This section follows a search among 15 crystals of three elements for a density of 9.4 g/cm³, within 0.3 g/cm³, in which the candidates are calculated one at a time with PET-OMat-S in UPET 0.3.1.

Each candidate's mean atomic mass is known beforehand, as the following table shows.

```
candidate	structure	mean atomic mass (u)
Al4Sb3N	Amm2	60.9
ZrHfC2	R-3m	73.4
Al2CoRu	Heusler	53.5
Si6GeSn	Amm2	45.0
CoIr2Ru3	C2/m	124.4
ScNi2Si2	I4/mmm	43.7
MgSiN2	R3m	20.1
LiFeS2	C2/m	31.7
Mg3Al3Cd	Cm	38.0
Fe2CoPt	Cmcm	91.4
Li2SnO3	C2/c	30.1
GaIn3N4	Amm2	58.8
CeZnCu	Imm2	89.7
Al4Co3Rh	Im-3m	48.5
HfMoO4	P2_1	56.4
```

In earlier results for crystals of three elements, the mean atomic mass and the density have mostly risen together, so that a higher mean atomic mass points to a higher density. This serves as a guide for the search.

The search starts with LiFeS2, and the result is 3.7 g/cm³. Since the result falls short of the target, we turn to a higher mean atomic mass and take ZrHfC2, with 73.4 u, which gives 9.5 g/cm³. That agrees with 9.4 g/cm³ within the tolerance, so this crystal is the one we were looking for.